Which of 11 crystals that contain aluminium has a minimum direct gap of 5.356 eV, within 0.100 eV? The minimum direct gap is calculated with r2SCAN in GPAW for one candidate at a time. All structures had first been relaxed with PBE.

For every candidate the mean atomic mass is already known, as listed below.

| candidate | structure | mean atomic mass (u) |
|---|---|---|
| Al2GaSb3 | P3m1 | 81.5 |
| Al2GaInSb4 | P-42m | 90.7 |
| NaAlH4 | I4_1/a | 9.0 |
| AlGa2P2N | Imm2 | 40.4 |
| Al4AsP3 | Amm2 | 34.5 |
| AlGaIn2O6 | R3 | 42.2 |
| Al2Ga4As3P3 | P-4m2 | 54.2 |
| VAlC2 | R3m | 25.5 |
| AlGaO3 | R-3c | 28.9 |
| GaAlP2 | Pmc2_1 | 39.7 |
| Al8Sb3As5 | Cm | 59.7 |

For crystals that contain aluminium, earlier results indicate that the minimum direct gap is mostly smaller where the mean atomic mass is higher. The search uses this as a guide. Calculated first, Al2GaSb3 gives 0.751 eV. The value falls short, so the choice falls on a lower mean atomic mass: NaAlH4 (9.0 u) yields 5.363 eV. Since this is within the tolerance of the target value, this crystal is the one that was looked for, found after two runs.